Question: which of 9 crystals that contain silver has a formation energy of -0.259 eV/atom, within 0.050 eV/atom? The formation energy is calculated with PBE in VASP 6.6.1, one candidate at a time. The table gives the known mean atomic mass for every candidate.

| candidate | mean atomic mass (u) |
|---|---|
| YInAg (I4mm) | 104 |
| Ag2AuAsO4 (I-42m) | 69 |
| NaAlGaAgO4 (P-3m1) | 36 |
| Na3Li4AgS4 (P-43m) | 28 |
| Ag2PdSn (Pm) | 110 |
| Co5AgPd (P2_1/m) | 73 |
| Ag2AuSb (P3m1) | 134 |
| TaAlAgRu (F-43m) | 104 |
| In3Ag (P-6m2) | 113 |

For crystals that contain silver, earlier results suggest that the formation energy is mostly higher where the mean atomic mass is higher, so the choice follows the mean atomic mass.

First candidate: Ag2PdSn, with a formation energy of -0.170 eV/atom.

To come down, the next choice is YInAg, whose mean atomic mass of 104 u is lower. It gives -0.294 eV/atom.

This crystal is the one the search was looking for.